At what shear strain between [1-100] and [0001] is the mean nearest-neighbour distance of Al4AsP3 (R3m) equal to 2.3876 Å, within 0.0010 Å? We answer with PBE runs in Quantum ESPRESSO. Only the settings 0, +2.25, +4.5 and +6.75 % can be used for runs.

At 0 %, the first run gives 2.3935 Å. An end setting was used first and its value is too high. Only one side is left to search, and +4.5 % comes next, with 2.3901 Å. A linear estimate gives about +7.8 %. The nearest setting that can be run is +6.75 %. It gives 2.3849 Å. Result: no setting found. The neighbours +4.5 % and +6.75 % bracket 2.3876 Å, both outside the tolerance, and +4.5 % comes closer, at 2.3901 Å. Interpolating linearly, 2.3876 Å would be reached at about +5.6 %.